A target effective hole mass among crystals of space group P-4m2

Among 13 crystals of space group P-4m2, one with an effective hole mass of 0.337 mₑ, within 0.020 mₑ, is wanted. Calculations with PBEsol in VASP 6.6.1 treat one candidate at a time. For each candidate, the minimum direct gap is already known from previous calculations. The table below shows these values.

| candidate | minimum direct gap (eV) |
|---|---|
| Mg2TeS | 1.7 |
| Al3AuAs2Se2 | 0.4 |
| RbMgInP2 | 1.0 |
| Al3CuAs2Se2 | 0.9 |
| Al3AgAs2Se2 | 1.0 |
| ZnSiP2 | 0.7 |
| AlIn5P6 | 0.9 |
| Al2SbAs | 0.6 |
| Al3GaIn2P6 | 1.5 |
| AlGa2As3 | 0.8 |
| NaMgCuTe2 | 1.0 |
| Li4Ti2SiGeO10 | 3.8 |
| Cd2SeS | 0.7 |

In earlier results for crystals of space group P-4m2, the minimum direct gap and the effective hole mass mostly rise together, so a larger minimum direct gap points to a larger effective hole mass. This rule informs the choice. For ZnSiP2, the first candidate, the calculation yields 0.268 mₑ. The result falls short of the target. We therefore turn to Al3CuAs2Se2, whose minimum direct gap of 0.9 eV is larger. Its value is 0.347 mₑ. The tolerance is satisfied. The search ends with this crystal.